**Searching over pressure for a target mean nearest-neighbour distance in Na2PdC2 (P-3m1)**

Our question: at what pressure does the mean nearest-neighbour distance of Na2PdC2 (P-3m1) reach 1.918 Å, within 0.005 Å? We answer it with r2SCAN calculations in VASP. Runs are possible at 0, 2.5, 5 and 10 GPa, and at no other setting.

We begin with a run at 0 GPa. It returns 1.946 Å.

We are too high at the moment. Recall that pressure usually brings the atoms closer together. This points us to 2.5 GPa, which gives 1.915 Å. That is within the tolerance, so the search ends.